**Data on crystals that contain nitrogen: selection by Young's modulus**

Sought: a crystal among 9 crystals that contain nitrogen whose Young's modulus is 96.8 GPa, within 10.0 GPa. The Young's modulus is obtained with MACE-MPA-0 in MACE, for one candidate at a time.

The formation energy of each candidate, known from earlier calculations, is listed in the following table.

```
candidate           formation energy (eV/atom)
Ga3P2N (Cmc2_1)                         -0.322
Ta2NbN3 (P-6)                           -1.014
Ta2NbN3 (Amm2)                          -1.093
ZrHfTi2N4 (Cccm)                        -1.746
HfCrN2 (P-3m1)                          -0.856
Hf3Nb2MoN6 (P-3m1)                      -1.255
GeSn2N4 (Pm)                             0.172
Ti2NbVN4 (R3m)                          -1.379
NbMoN2 (Pmm2)                           -0.677
```

In the earlier results for crystals that contain nitrogen, the Young's modulus was mostly lower for crystals whose formation energy is higher. This trend guided the order in which candidates were examined. ZrHfTi2N4 is calculated first. A Young's modulus of 338.2 GPa is obtained. With the result too high, NbMoN2 is taken next, as its formation energy of -0.677 eV/atom is higher. It gives 409.7 GPa. For NbMoN2, the value moves away from the target, which shows that the formation energy is not the only factor. The search is continued nonetheless. Since the value is too high, a candidate with a higher formation energy is chosen. GeSn2N4 (0.172 eV/atom) gives 98.7 GPa. GeSn2N4 meets the target with 98.7 GPa, after three runs.